Picking one of the crystals that contain aluminium by its minimum direct gap

Among 14 crystals that contain aluminium, we looked for one with a minimum direct gap of 1.394 eV, within 0.100 eV. The minimum direct gap was calculated with LDA in Quantum ESPRESSO, candidate by candidate. A prior relaxation with r2SCAN supplied the crystal structures. For each candidate, the mean atomic mass was known in advance. The table gives it.

| candidate | structure | mean atomic mass (u) |
|---|---|---|
| Al4SeC2S | I-4 | 30.37 |
| AlSiP | R3m | 28.68 |
| AlB2N3 | Cc | 15.10 |
| AlInCd2O5 | P6_3/mmc | 49.62 |
| LaYAl2O6 | I-42m | 37.78 |
| GaAlAs2 | R3m | 61.64 |
| Al2GaInP4 | R3m | 45.30 |
| Al3In5N8 | C2/m | 47.94 |
| Al3GaIn2N6 | P3m1 | 38.70 |
| YAlGa2N4 | I-4 | 38.92 |
| InAlN2 | Pna2_1 | 42.45 |
| MgAl2Ga2CdO8 | Imm2 | 32.72 |
| Y3AlInN5 | R3m | 47.86 |
| Al2SiO5 | Pnma | 20.26 |

We relied on a trend seen in crystals that contain aluminium. Where the mean atomic mass was higher, the minimum direct gap was mostly smaller. The next candidate was picked on that basis.

1. We started with YAlGa2N4. It gave 2.464 eV.
2. Above the target. A crystal with a higher mean atomic mass was needed. We took Y3AlInN5 (47.86 u), which gave 1.347 eV.

That was within the tolerance, so this crystal was the one sought. No more crystals were tried.